We search 13 films that contain titanium for one with a density of states near the Fermi level of 0.71 states/eV per atom, within 0.02 states/eV per atom, and calculate the density of states near the Fermi level with PBE in Quantum ESPRESSO for one candidate at a time. The table shows the mean nearest-neighbour distance of every candidate, taken from earlier calculations.

```
candidate       crystal structure                     film  mean nearest-neighbour distance (Å)
TiMo2N3(11-20)                  –   9 Å, Ti at the surface                                 2.10
Ti2CrN3(110)               I4/mmm                    6.3 Å                                 2.03
TiSiN2(11-20)                R-3m                    8.3 Å                                 1.94
TiAl2(010)                      –  12 Å, Al at the surface                                 2.73
Ti2SiC(100)                P2_1/m                    9.3 Å                                 2.21
ZrTiCrN3(010)                Imm2                    4.4 Å                                 2.09
TiCu(110)                  P4/nmm                    8.8 Å                                 2.56
TiNbO4(001)                P2_1/c                    7.6 Å                                 1.91
ZrTi5N6(010)                 C2/m                   13.7 Å                                 2.07
HfTi4N5(001)                 I4/m                    4.3 Å                                 2.10
Ti2Al3Cu(010)                  Cm                    3.8 Å                                 2.53
TiTaAlC(11-20)                R3m                    9.2 Å                                 2.27
Ti5C2N3(100)                 C2/m                   17.5 Å                                 2.07
```

The search relies on earlier results for films that contain titanium, in which a larger mean nearest-neighbour distance mostly comes with a higher density of states near the Fermi level.

The first candidate is ZrTiCrN3(010), and its density of states near the Fermi level comes out at 0.44 states/eV per atom. The result is too low, so we move to a crystal with a larger mean nearest-neighbour distance: TiTaAlC(11-20), with 2.27 Å. It gives 0.51 states/eV per atom. Too low. We therefore turn to Ti2Al3Cu(010), whose mean nearest-neighbour distance is larger at 2.53 Å, and obtain 1.20 states/eV per atom. This report ends the search with no match. The results and the search rule narrow the mean nearest-neighbour distance of the wanted crystal to a range from 2.27 Å to 2.53 Å. The candidates we have not yet tried all lie outside that range. Of the results we have, TiTaAlC(11-20)'s 0.51 states/eV per atom comes closest.